Which of 13 crystals of two elements has a band gap of 1.6 eV, to within 0.3 eV? Candidates are calculated one after another with HSE06@PBE in GPAW 26.7.0. The structural parameters on which these values rest were obtained in an earlier relaxation with LDA.

Each candidate is listed below with its previously known mean atomic mass.

| candidate | structure | mean atomic mass (u) |
|---|---|---|
| SiGe | P3m1 | 50.4 |
| InP | zinc blende | 72.9 |
| Zr3N4 | Fd-3m | 47.1 |
| SiO2 | P4_12_12 | 20.0 |
| WO3 | P6/mmm | 58.0 |
| Al2O3 | R-3 | 20.4 |
| HfO2 | P4_2/mnm | 70.2 |
| LiF | rock salt | 13.0 |
| ZnO | zinc blende | 40.7 |
| Si3N4 | P6_3/m | 20.0 |
| CdS | zinc blende | 72.2 |
| Si3N4 | P31c | 20.0 |
| GeS2 | I-42d | 45.6 |

The search is guided by earlier results for crystals of two elements: in these, a higher mean atomic mass is mostly accompanied by a smaller band gap.

For the first candidate, GeS2, the calculation yields 3.3 eV.

Too high, so WO3 is tried next, with a higher mean atomic mass of 58.0 u. Its result is 2.2 eV.

From the last two results, a linear estimate suggests a mean atomic mass of about 64.8 u. The nearest candidate still available is HfO2, with a mean atomic mass of 70.2 u. It returns 5.9 eV.

Contrary to expectation, HfO2 gives a value further from the target. The mean atomic mass is evidently not the only factor, and the search proceeds. With the value too high, InP is chosen next for its higher mean atomic mass of 72.9 u. The calculation returns 1.5 eV.

This lies within the tolerance around the target of 1.6 eV, so this crystal is the one sought. The search required four runs.